### Tuning the density of SnO2 (rutile) by strain along [110] under uniaxial stress

At which strain along [110] under uniaxial stress does the density of SnO2 (rutile) reach 6.856 g/cm³, within 0.006 g/cm³? Calculations with HSE06 in the unnamed plane-wave code answer this. The available settings are limited to -0.8, 0, +0.8 and +1.6 %.

The first run, at 0 %, gives 6.942 g/cm³. The current value is too high. It is known that stretching a crystal usually lowers its density. The next setting is therefore +0.8 %, giving 6.901 g/cm³. A linear estimate through the last two results gives about +1.68 %. Nearest available is +1.6 %: 6.860 g/cm³. This is within the tolerance. The search is complete after three runs.

The runs, in the order in which they were carried out, are as follows.

```
strain (%)  density (g/cm³)
0                     6.942
0.8                   6.901
1.6                   6.860
```